# Screening films that contain copper for a target work function

Using PBEsol in the unnamed plane-wave code, the work function is calculated for candidates from 12 films that contain copper in turn until one lies within 0.050 eV of 4.204 eV. The table lists the mean nearest-neighbour distance of each candidate, taken from earlier calculations.

```
candidate           crystal structure                    film  mean nearest-neighbour distance (Å)
ZrHfCu(100)                      I4mm                   4.7 Å                               2.7346
CuPSe(001)                       Pnma                   5.4 Å                               2.1796
InCuAuSn(10-10)                     –  7 Å, In at the surface                               2.6235
MnCo2Ni2CuPt2(110)                  –  8 Å, Cu at the surface                               2.4604
Al4CuIr(100)                     I422                  12.1 Å                               2.4905
Zr2Cu(001)                     I4/mmm                   5.5 Å                               2.7408
Al3Cu2(010)                      C2/m                  13.1 Å                               2.5162
AlCu(100)                        C2/m                   3.8 Å                               2.5172
Zn2NiCu(110)                     Pmmm                   8.4 Å                               2.4899
Cu3Au2Sn10(110)                     –  8 Å, Au at the surface                               2.5665
Cu3SbSe4(100)                   I-42m                   5.6 Å                               2.3902
ZrTaCu(100)                      I4mm                   7.2 Å                               2.7074
```

The candidates are films that contain copper. For such films that contain copper, earlier results link a larger mean nearest-neighbour distance with a smaller work function in most cases. The choice relies on this link.

The search starts with ZrHfCu(100), which gives 3.615 eV.

To bring the value up, Cu3Au2Sn10(110) is calculated next, with a smaller mean nearest-neighbour distance of 2.5665 Å. It yields 4.194 eV.

The calculation for Cu3Au2Sn10(110) gives 4.194 eV, which meets the target of 4.204 eV after two runs.